Calculations with PBE in VASP 6.6.1 determine at which share of B replaced by Al the volume per atom of BP (zinc blende) reaches 16.21 Å³, to within 0.50 Å³. Only the settings 0, 25, 50, 75 and 100 % can be computed.

At 100 %, the first run yields 20.86 Å³.

An extreme setting was tried first and returned a value above the target. The search continues on the one side left, with 50 %, which gives 16.01 Å³.

The value falls within the tolerance, and no further runs are needed.

Exactly 16.21 Å³ would follow at about 52.1 %, by interpolation between the runs.